# Locating the shear strain between [1-100] and [11-20] at which ZnS (wurtzite) attains a required minimum direct gap

This section describes a search for the shear strain between [1-100] and [11-20] at which the calculated minimum direct gap of ZnS (wurtzite) equals 3.30 eV within 0.01 eV. All runs used HSE06 as implemented in VASP. Runs are available at 0, +1.2, +2.4 and +3.6 % and at no other settings.

At 0 %, the calculated value is 3.36 eV. Since the first run was made at an extreme setting and the value obtained was too high, the remaining settings all lie on one side. Of these, +1.2 % is the next, and it gives 3.33 eV. A straight line through the last two runs reaches the target at about +2.4 %. The nearest available setting is +2.4 %, which gives 3.30 eV. This lies within the tolerance, and the search ends here.